## Searching among films that contain gold for a wanted surface energy

Among 12 films that contain gold, I searched for the one whose surface energy is 1.07 J/m², with a tolerance of 0.02 J/m². I calculated the surface energy for each candidate in turn using EAM in LAMMPS 22 Jul 2025.

The following table shows the mean nearest-neighbour distance of the candidates, as known from earlier calculations.

<table>
<tr><th>candidate</th><th>crystal structure</th><th>film</th><th>mean nearest-neighbour distance (Å)</th></tr>
<tr><td>Au5Pt(100)</td><td>C2/m</td><td>7.1 Å</td><td>2.791</td></tr>
<tr><td>Cu9Au2Pt(0001)</td><td>P-3m1</td><td>6.4 Å</td><td>2.584</td></tr>
<tr><td>AgAu3(010)</td><td>C2/m</td><td>5.7 Å</td><td>2.718</td></tr>
<tr><td>AuPd(110)</td><td>CsCl type</td><td>6.8 Å</td><td>2.683</td></tr>
<tr><td>Ag6Au7(10-11)</td><td>R-3m</td><td>4.6 Å</td><td>2.698</td></tr>
<tr><td>Zr4CoAu(100)</td><td>I422</td><td>6.7 Å</td><td>2.761</td></tr>
<tr><td>CuAu3(111)</td><td>Cu3Au type</td><td>6.9 Å</td><td>2.702</td></tr>
<tr><td>Ag2Au7(10-10)</td><td>P-31m</td><td>8.6 Å</td><td>2.748</td></tr>
<tr><td>Ag2Au(10-11)</td><td>CdI2 type</td><td>7.2 Å</td><td>2.805</td></tr>
<tr><td>CoCuAuPt(110)</td><td>Pmm2</td><td>4.4 Å</td><td>2.552</td></tr>
<tr><td>AgAu4(001)</td><td>C2/m</td><td>6.1 Å</td><td>2.753</td></tr>
<tr><td>Au3Pd(111)</td><td>Cu3Au type</td><td>7.0 Å</td><td>2.777</td></tr>
</table>

Among films that contain gold, a larger mean nearest-neighbour distance mostly goes with a lower surface energy, according to earlier results. This helped me decide which candidate to try. The search started with Ag2Au(10-11), whose surface energy turned out to be 0.92 J/m². The value was too low. I therefore picked Au3Pd(111), with a smaller mean nearest-neighbour distance of 2.777 Å, and got 1.05 J/m². This crystal matches the target of 1.07 J/m² within the tolerance, which ended my search.